I went looking among 10 crystals that contain aluminium for one with a minimum direct gap of 4.40 eV (tolerance 0.07 eV), running the unnamed code with r2SCAN on one candidate after another.

I already had the formation energy of every candidate from previous calculations, listed below.

| candidate | structure | formation energy (eV/atom) |
|---|---|---|
| Al2GaInP4 | Pmm2 | −0.587 |
| AlInBN3 | P3m1 | −0.483 |
| Be2AlCuS4 | I-42m | −1.090 |
| Al2GaInBP5 | R3m | −0.362 |
| CaZrAl2O6 | P4/mmm | −3.219 |
| Ba2ScAl3O8 | P3 | −3.333 |
| AlInCu2SeS3 | P1 | −0.775 |
| Cs2AlCuCl6 | Fm-3m | −1.746 |
| Y3AlN4 | R-3m | −1.663 |
| BaCa3Nb2Al2O12 | I4mm | −3.184 |

For crystals that contain aluminium, previous results suggest that a higher formation energy tends to mean a smaller minimum direct gap, and I picked candidates accordingly.

I began with AlInBN3 and found a minimum direct gap of 1.43 eV. As the last result was too low, the search moved to a lower formation energy and took Ba2ScAl3O8 (−3.333 eV/atom), giving 4.39 eV. So this is the crystal I was looking for, and I stopped after two runs.